Tuning the mean nearest-neighbour distance of KScTi2O6 (I-42m) through the pressure

My goal was a mean nearest-neighbour distance of 2.006 Å for KScTi2O6 (I-42m), within 0.002 Å, by adjusting the pressure. I did the calculations in VASP at the PBEsol level. I can't choose the setting freely. The runs can be done at 0, 3, 6 and 12 GPa and at no other values.

I began with 0 GPa, which gave 2.040 Å. The value so far was too high. Since pressure usually brings the atoms closer together, I knew which side to go to, and the next run at 3 GPa gave 2.031 Å. A linear estimate from the two latest runs gives about 11.3 GPa. The nearest available setting is 12 GPa, and there the result was 2.005 Å. This meets the target of 2.006 Å within the tolerance, and I ended the search after three runs.